The aim here is to find the strain along [100] under uniaxial stress that gives Sn2SeS3 (Imm2) a band gap of 0.35 eV, within 0.02 eV. I ran the calculations with PBEsol in GPAW 26.7.0. The settings are limited to -2.4, -1.2, 0, +1.2 and +2.4 %, so any run has to use one of them.

The search began at +1.2 %, with a result of 0.68 eV. The result lies above the target, but one run says nothing about the direction, so I added a run at +2.4 %. That gave 0.73 eV. This took the value further from the target. I went the other way, to 0 %, and got 0.58 eV. Drawing a straight line through the last two results, I expected the target near -3.7 %. The closest setting I could use was -2.4 %, which gave 0.34 eV. Since this lies within the tolerance, no further runs were needed. The search took four runs in total.